Looking through crystals that contain antimony for a wanted mean nearest-neighbour distance

Candidates: 13 crystals that contain antimony. Wanted: a mean nearest-neighbour distance of 2.4587 Å, allowing 0.0300 Å. Each is calculated in turn with LDA in VASP.

Each candidate's mean atomic mass, known beforehand, is listed below.

| candidate | structure | mean atomic mass (u) |
|---|---|---|
| K5AuSbP | P6_3mc | 68.15 |
| NaAg2SbS4 | I-42m | 61.09 |
| Au2PdSn2Sb | P-4m2 | 143.26 |
| AlGa3Sb4 | I-42m | 90.40 |
| Al3Sb3As5P | P3m1 | 70.98 |
| GaBSbAs | R3m | 69.30 |
| Ga4Sb2PN | I-4 | 70.92 |
| B4Sb3P | P-43m | 54.94 |
| Ga3BSb4 | R3m | 88.38 |
| GaIn6Sb7 | R3 | 115.07 |
| Ge2Sb2S5 | Cm | 61.01 |
| Ca2TaSbO6 | I4/m | 47.89 |
| Ga2SbAsN2 | P3m1 | 60.69 |

Earlier results for crystals that contain antimony show that those with a higher mean atomic mass mostly have a larger mean nearest-neighbour distance. Used this to choose the next candidate.

Began with GaBSbAs and got 2.2366 Å.

Result below target. Next candidate AlGa3Sb4, whose mean atomic mass of 90.40 u is higher. It gives 2.6262 Å.

From a linear estimate the target should lie at a mean atomic mass of about 81.33 u. The nearest candidate still untried is Ga3BSb4, at 88.38 u, which gives 2.4827 Å.

This crystal meets the target of 2.4587 Å. Search ended after three runs.